The aim was to find the biaxial strain in the (001) plane that brings the volume per atom of SiO2 (Fddd) to 14.476 Å³, within 0.009 Å³. I calculated it with BLYP in SIESTA 5.4.2. Calculations are possible at -0.5, 0, +0.5 and +1 % only, and at no other setting.

My first run was at 0 %, and the result is 14.364 Å³. So far the value is too low. Since stretching a crystal usually gives it more volume, I moved to +1 %, which gives 14.482 Å³. That result lies close enough to the target of 14.476 Å³, and the search stops after two runs.